Our search covers 10 crystals of space group I-4 that contain oxygen. The target is a density of states near the Fermi level of 0.274 states/eV per atom with a tolerance of 0.010 states/eV per atom. Each step is one calculation with PBEsol in VASP. For every candidate, the mean nearest-neighbour distance is already known from earlier calculations. Here they are.

| candidate | mean nearest-neighbour distance (Å) |
|---|---|
| SrCaHfIrO6 | 2.10 |
| SrCaHfNbO6 | 2.12 |
| AgPbBO4 | 1.68 |
| Li4VO4 | 1.82 |
| InCu2BO4 | 1.71 |
| Na4VO4 | 1.98 |
| VCu4O4 | 1.88 |
| MgCu4O5 | 1.93 |
| SrCaHfRuO6 | 2.09 |
| SrCaHfTaO6 | 2.12 |

We can make use of earlier results for crystals of space group I-4 that contain oxygen. In those, the mean nearest-neighbour distance and the density of states near the Fermi level mostly move in opposite directions, so a larger mean nearest-neighbour distance points to a lower density of states near the Fermi level. We start the search with MgCu4O5 and obtain 0.944 states/eV per atom. The value is above the target. We therefore choose SrCaHfNbO6, which has a larger mean nearest-neighbour distance of 2.12 Å, and obtain 0.269 states/eV per atom. That value is near enough to the target, and we stop here with this crystal.